This search looked for a crystal among 11 crystals that contain strontium whose Debye temperature was 170.64 K to within 20.00 K. Each candidate was calculated separately with SevenNet-l3i5 in SevenNet. For each candidate, mean nearest-neighbour distance was available from earlier calculations and is shown here.

| candidate | structure | mean nearest-neighbour distance (Å) |
|---|---|---|
| SrZrO3 | cubic perovskite | 2.27 |
| NaSr2AuO4 | P4/mmm | 2.23 |
| SrBiSbO6 | P312 | 2.10 |
| Sr3Ca5 | I4/mmm | 4.05 |
| Sr2NiCuSb2 | P-6m2 | 2.85 |
| SrGa2Ge2O8 | P-3 | 1.83 |
| Sr3Si2Sb4 | C2/c | 2.80 |
| Sr2TaAlO6 | P4/mcc | 2.11 |
| Sr2CuAuO4 | C2/m | 2.11 |
| BaSrZr2O6 | Pmm2 | 2.24 |
| BaNa4SrCd2Sb4 | Pm | 3.13 |

In earlier results for crystals that contain strontium, a lower Debye temperature was mostly found where the mean nearest-neighbour distance was larger. This trend guided the search. The first candidate was SrGa2Ge2O8, with a Debye temperature of 360.66 K. To bring the value down toward the target, Sr3Si2Sb4 was taken next for its larger mean nearest-neighbour distance of 2.80 Å. The result was 182.39 K. The tolerance was met with this crystal, and the search ended.